Selection of a crystal from films with (100) faces by its band gap

Among 10 films with (100) faces, one with a band gap of 1.860 eV is sought. The tolerance is 0.100 eV. Calculations use PBE+D3(BJ) in CP2K 2026.2 and cover one candidate per run.

The mean nearest-neighbour distance of each candidate is known from earlier calculations. The values are listed below.

```
candidate        crystal structure    film  mean nearest-neighbour distance (Å)
SrSi(100)                     Cmcm   4.8 Å                                2.759
CaAg(100)                     Cmcm   6.2 Å                                2.993
GeO2(100)                   rutile  11.0 Å                                1.883
AlInO3(100)                   C2/m  12.8 Å                                1.855
Zn3SO2(100)                   Imm2   5.2 Å                                1.984
LaBiSe2O(100)               P4/nmm   8.2 Å                                2.541
CsGaS2(100)                   C2/c  10.7 Å                                2.582
SnO2(100)                   rutile   7.2 Å                                2.060
In5SbAs2P2(100)               Imm2   4.4 Å                                2.590
GeSnO4(100)                P-42_1m   9.2 Å                                1.920
```

Earlier results cover films with (100) faces. Within this group, the band gap is mostly smaller when the mean nearest-neighbour distance is larger. This trend guides the next choice.

1. The search starts with LaBiSe2O(100). The calculated band gap is 0.686 eV.
2. Since the value is too low, Zn3SO2(100) follows. Its mean nearest-neighbour distance of 1.984 Å is smaller. The calculation gives 1.926 eV.

This is the crystal looked for. The search concludes.